For NaNO3 (R-3c), we seek the pressure at which the lattice parameter a equals 5.02 Å within 0.01 Å, using PET-OMat-S calculations in UPET. For reference, the available settings are 0, 2, 4, 6 and 8 GPa, and no others.

The search starts at 4 GPa, with a result of 5.08 Å. So far the result is too high, and pressure usually shortens the lattice parameters. The search therefore continues with 8 GPa, and the value becomes 5.01 Å. That is close enough to the target of 5.02 Å, and the search stops here. Between the runs made, 5.02 Å is reached at about 7.43 GPa, according to an interpolation.